# Finding the right pressure for a chosen lattice parameter a in MnFe3CoNi3 (Pmm2)

We look for the pressure that gives MnFe3CoNi3 (Pmm2) a lattice parameter a of 4.0192 Å, within 0.0040 Å. Each run is an MEAM calculation in LAMMPS. Runs were possible at a fixed set of settings only. These were 0, 3, 6 and 9 GPa.

A first calculation at 9 GPa gives 3.9997 Å. The search tries 3 GPa next and gets 4.0448 Å. The reason for this choice is simple. The value was too low, and pressure usually shortens the lattice parameters.

A straight line through the last two runs hits the target at about 6.4 GPa. The nearest available setting is 6 GPa. It gives 4.0214 Å. This is close enough to the target of 4.0192 Å. The search stops after three runs.

All of these runs are collected in the table below. They appear in the order they were made.

| pressure (GPa) | a (Å) |
|---|---|
| 9 | 3.9997 |
| 3 | 4.0448 |
| 6 | 4.0214 |